Calculations with PET-OMat-S in UPET, performed for one candidate at a time, were used to find which of 13 films with (11-20) faces has a surface energy of 1.40 J/m², within 0.07 J/m².

The mean nearest-neighbour distance of each candidate, known from earlier calculations, is listed in the following table.

```
candidate,crystal structure,film,mean nearest-neighbour distance (Å)
VGaC2(11-20),R3m,9.9 Å,1.8921
GaInSb2(11-20),R3m,8.9 Å,2.7322
SrBi2O6(11-20),P-31m,5.6 Å,2.1171
Nb4C3(11-20),R-3m,4.7 Å,2.1006
In5As2P3(11-20),R3m,8.4 Å,2.5795
CoNi2Si6(11-20),P-3m1,5.6 Å,2.3135
CdHgS2(11-20),R3m,4.1 Å,2.4839
Al2Ga3As5(11-20),R3m,6.0 Å,2.4690
ScAlGaN3(11-20),P3m1,6.1 Å,1.9343
TiP(11-20),P6_3/mmc,5.2 Å,2.3731
Zn3Hg2S5(11-20),R3m,3.9 Å,2.3316
NbGe2(11-20),P6_222,5.8 Å,2.6481
CoCu(11-20),WC type,12.3 Å,2.4164
```

Guided by earlier results for films with (11-20) faces, candidates were chosen on the basis that a larger mean nearest-neighbour distance mostly goes with a lower surface energy among them. The first candidate, Zn3Hg2S5(11-20), gives a surface energy of 0.17 J/m². With the value below the target, we turned to ScAlGaN3(11-20), whose mean nearest-neighbour distance is smaller at 1.9343 Å, giving 1.96 J/m². From the last two results, a straight line meets the target at a mean nearest-neighbour distance of roughly 2.0586 Å. Among those left, Nb4C3(11-20) is nearest with 2.1006 Å, and its result is 2.84 J/m². Against the expected trend, Nb4C3(11-20) moved the result further from the target. Since the mean nearest-neighbour distance does not account for everything, we continued. Next, CoNi2Si6(11-20) was chosen for its larger mean nearest-neighbour distance of 2.3135 Å, since the previous value was too high. It yields 1.44 J/m². Since its value matches the target of 1.40 J/m² within the tolerance, this crystal is the one that was looked for.